**Screening crystals of space group P3m1 for a given longitudinal speed of sound**

Question: which of 12 crystals of space group P3m1 reaches a longitudinal speed of sound of 2.959 km/s, within 0.100 km/s? Candidates are taken one by one and calculated with PET-OMat-S in UPET. The mean nearest-neighbour distance of each candidate is known from earlier calculations:

| candidate | mean nearest-neighbour distance (Å) |
|---|---|
| Al2InAs3 | 2.5071 |
| Ti2WSiC4 | 1.9720 |
| MnCoNi | 2.4314 |
| TiMoGe | 2.6144 |
| Mg5HgTe4Se2 | 2.7156 |
| La2MgAu2Sn | 2.9405 |
| TaV2SiC2 | 2.1650 |
| Ta2NbMoP4 | 2.5167 |
| Nb3WMo2C3 | 2.1556 |
| Co2IN | 2.0058 |
| NiPdBiSb | 2.6720 |
| Cr2W2P3N | 2.3093 |

Among crystals of space group P3m1, a larger mean nearest-neighbour distance has mostly gone with a lower longitudinal speed of sound in earlier results. The search uses this to pick candidates.

1. The first candidate is Ti2WSiC4, with a longitudinal speed of sound of 6.662 km/s.
2. The result is too high. We move to a crystal with a larger mean nearest-neighbour distance, Mg5HgTe4Se2 (2.7156 Å), which gives 3.552 km/s.
3. From the last two results, a straight line meets the target at a mean nearest-neighbour distance of roughly 2.8574 Å. Among those left, La2MgAu2Sn is nearest with 2.9405 Å, and its result is 3.000 km/s.

That matches the target 2.959 km/s within the tolerance, and the search ends after three runs.